Which of 13 crystals of space group I4mm has a density of states near the Fermi level of 0.56 states/eV per atom, within 0.03 states/eV per atom? We calculate the density of states near the Fermi level with r2SCAN in the unnamed code, one candidate at a time. The atomic positions and cells were first relaxed with PBE. Each candidate has a known mean atomic mass, as follows:

<table>
<tr><th>candidate</th><th>mean atomic mass (u)</th></tr>
<tr><td>FeCoNi</td><td>57.82</td></tr>
<tr><td>HfPtBi</td><td>194.18</td></tr>
<tr><td>MnFeCo</td><td>56.57</td></tr>
<tr><td>ZrTi3CrN5</td><td>35.69</td></tr>
<tr><td>ZrTi3VN5</td><td>35.58</td></tr>
<tr><td>YTaGa6</td><td>86.02</td></tr>
<tr><td>NbWO5</td><td>50.96</td></tr>
<tr><td>Co3Ni2W2</td><td>94.55</td></tr>
<tr><td>La4BiSb</td><td>147.73</td></tr>
<tr><td>TaVS5</td><td>56.03</td></tr>
<tr><td>NbMoO5</td><td>38.41</td></tr>
<tr><td>Fe2Co3Ni2</td><td>57.98</td></tr>
<tr><td>TaVSe5</td><td>89.54</td></tr>
</table>

For crystals of space group I4mm, a higher mean atomic mass mostly means a higher density of states near the Fermi level. We use this to choose the next candidate.

1. First candidate: MnFeCo. Result: 0.74 states/eV per atom.
2. The result is above the target. Next: a crystal with a lower mean atomic mass, namely ZrTi3VN5 (35.58 u). Result: 0.43 states/eV per atom.
3. A straight line through the last two results reaches the target at a mean atomic mass near 44.38 u. The closest candidate still left is NbMoO5 (38.41 u), which gives 0.29 states/eV per atom.
4. For NbMoO5, the value moved the wrong way. The mean atomic mass alone does not decide the result. We continue. Since the result is too low, we choose a crystal with a higher mean atomic mass. This is TaVS5, at 56.03 u. Its result is 0.56 states/eV per atom.

The result is within the tolerance of the target. We have found the crystal.